**A screen of crystals that contain lead for a given maximum zone-centre phonon frequency without LO shift**

We look for a maximum zone-centre phonon frequency without LO shift of 261.3 cm⁻¹, within 20.0 cm⁻¹, among 11 crystals that contain lead. Each candidate is calculated separately. The method is PBE, the program Quantum ESPRESSO.

The table shows the mean nearest-neighbour distance for each candidate. These values come from earlier calculations.

```
candidate            mean nearest-neighbour distance (Å)
CaPbPI (Pmm2)                                     2.8255
CaTi2PbO6 (P4mm)                                  1.9746
CdPbI4 (P4/mmm)                                   3.3569
GePbO4 (Cmmm)                                     1.9712
MgMoPb2O6 (I4/m)                                  2.0926
Sr2SnPbO6 (I4/m)                                  2.2026
SrHf2PbO6 (P4/mmm)                                2.2458
Li2Mg2Pb2O5 (P-3m1)                               2.2256
CdPbF4 (P4/mmm)                                   2.4428
Si9Pb (I-4)                                       2.3963
Au2Pb (cubic Laves)                               3.0348
```

The mean nearest-neighbour distance helps us here. In earlier results for crystals that contain lead, crystals with a larger mean nearest-neighbour distance mostly had a lower maximum zone-centre phonon frequency without LO shift.

The search begins with Sr2SnPbO6, which gives 647.2 cm⁻¹. The value is above the target. Next comes CaPbPI, whose mean nearest-neighbour distance is larger at 2.8255 Å. The result is 272.4 cm⁻¹. The result is close enough to 261.3 cm⁻¹, and the search stops here.